Using UPET 0.3.1 and PET-MAD-S 1.6, the mean nearest-neighbour distance of 10 crystals of space group Pmm2 is calculated one candidate at a time until a value of 2.06 Å within 0.03 Å is found.

Known values of mean atomic mass for all candidates are given in the following table.

```json
[
  {"candidate": "LaPt2SiGe", "mean atomic mass (u)": 125.96},
  {"candidate": "ZrHfGe2O6", "mean atomic mass (u)": 51.10},
  {"candidate": "Y2HfNb", "mean atomic mass (u)": 112.30},
  {"candidate": "Cu3AsSe4", "mean atomic mass (u)": 72.68},
  {"candidate": "Mg2Zn2Te3S", "mean atomic mass (u)": 74.28},
  {"candidate": "TaVP2", "mean atomic mass (u)": 73.46},
  {"candidate": "Cu3Au", "mean atomic mass (u)": 96.90},
  {"candidate": "TiWC2", "mean atomic mass (u)": 63.93},
  {"candidate": "HfSi5Ge2C4", "mean atomic mass (u)": 42.68},
  {"candidate": "Mg3BiAs", "mean atomic mass (u)": 71.36}
]
```

For crystals of space group Pmm2, earlier results indicate that the mean nearest-neighbour distance is mostly larger where the mean atomic mass is higher. Candidates are chosen accordingly.

The first candidate is Cu3AsSe4, with a calculated mean nearest-neighbour distance of 2.39 Å. As the last value lies above the target, ZrHfGe2O6, with a lower mean atomic mass of 51.10 u, follows. It yields 2.05 Å. This result is close enough to 2.06 Å, and the crystal is taken as the one sought. In total, two runs were made.